### The bulk modulus of crystals that contain selenium: locating a match

Among 11 crystals that contain selenium, which one has a bulk modulus of 42.5 GPa (within 1.0 GPa)? We compute candidates singly with r2SCAN+D3(BJ) in VASP. From earlier calculations we already know the volume per atom of every candidate. The table collects these values.

| candidate | structure | volume per atom (Å³) |
|---|---|---|
| MoSe2 | P6_3/mmc | 20.46 |
| ZrSeS | P-3m1 | 24.03 |
| TaSe2 | CdI2 type | 22.05 |
| Sr4SeS3 | Pm-3m | 28.01 |
| In4TeSeS2 | P3m1 | 29.38 |
| Mg4Te3Se | Pmm2 | 31.11 |
| GaInSe2 | P-6m2 | 27.01 |
| WSe2 | R3m | 20.58 |
| RuSe2 | P6_3/mmc | 20.26 |
| WSe2 | P6_3/mmc | 20.54 |
| In2TeSe | P3m1 | 32.70 |

Among crystals that contain selenium, a larger volume per atom mostly goes with a lower bulk modulus, according to earlier results. This guides our choice of candidates.

We start with WSe2 (R3m), which gives 53.2 GPa.

Too high, so we turn to a larger volume per atom and pick ZrSeS (24.03 Å³). The result is 36.4 GPa.

A linear estimate from the last two results suggests a volume per atom of roughly 22.78 Å³. The closest remaining candidate is TaSe2 (22.05 Å³), which yields 43.1 GPa.

This meets the target 42.5 GPa, so this crystal is the one we look for. The search ends after three runs.